The question addressed is at which biaxial strain in the (10-10) plane the density of Al2GaN3 (P-3m1) comes to 5.257 g/cm³, within 0.020 g/cm³. It is answered with PBEsol calculations in VASP 6.6.1. Calculations can be carried out at 0, +1.2, +2.4 and +3.6 % and at no other settings.

At 0 %, a value of 5.296 g/cm³ is obtained in the first run.

The value obtained so far is too high. Since stretching a crystal usually lowers its density, +1.2 % was run next, and 5.197 g/cm³ was obtained.

The search ends without a setting being found. The results for 0 % and +1.2 %, which are neighbours among the available settings, enclose 5.257 g/cm³, yet both lie outside the tolerance. 0 % comes closest, at 5.296 g/cm³. By linear interpolation, 5.257 g/cm³ would be reached at about +0.5 %.